For a set of 11 films that contain phosphorus, the task is to find one with an ionisation energy of 5.718 eV, within 0.030 eV. Candidates are calculated one by one with LDA in CP2K 2026.2.

The table below lists the mean nearest-neighbour distance of every candidate, taken from earlier calculations.

```
candidate	crystal structure	film	mean nearest-neighbour distance (Å)
Al2GaAs2P(010)	Imm2	11.9 Å	2.37
AlIn2SbP2(010)	Imm2	4.3 Å	2.45
Zn7Al7As2P5S7(11-20)	–	13 Å, As at the surface	2.30
Al2PN(11-20)	P3m1	6.9 Å	1.95
Al3AsP2(100)	Pmn2_1	7.9 Å	2.34
B6P(0001)	R-3m	7.9 Å	1.71
Si15P2N18(0001)	–	7 Å, P at the surface	1.70
BP(110)	zinc blende	9.6 Å	1.91
In2AsP(11-20)	P3m1	8.4 Å	2.53
Ga2SbP(11-20)	P3m1	6.1 Å	2.39
Ga3As2P(010)	Imm2	11.8 Å	2.36
```

Earlier results for films that contain phosphorus show that those with a larger mean nearest-neighbour distance mostly have a lower ionisation energy. This was used to guide the choice of the next candidate.

The first calculation, for Ga2SbP(11-20), gives 5.173 eV.

Too low, so a crystal with a smaller mean nearest-neighbour distance is tried: BP(110), at 1.91 Å, which gives 5.704 eV.

This crystal meets the target within the tolerance, which ended the search after two runs.